# Strain normal to the plane of Si3Ge3Sn2 (Pm) and the biaxial strain in the (001) plane required for a given value

Which biaxial strain in the (001) plane gives Si3Ge3Sn2 (Pm) a strain normal to the plane of 0.52 %, to a tolerance of 0.10 %? Runs with r2SCAN in VASP 6.6.1 settle the question. The settings open to calculation are restricted to -2.4, -1.2, +1.2 and +2.4 %.

The first calculation, at +1.2 %, yields -0.49 %.

The last value was too low, and a crystal that is stretched in a plane usually gets thinner across it. Accordingly, -1.2 % is tried next and yields 0.50 %.

That result lies within the tolerance, and the search is complete.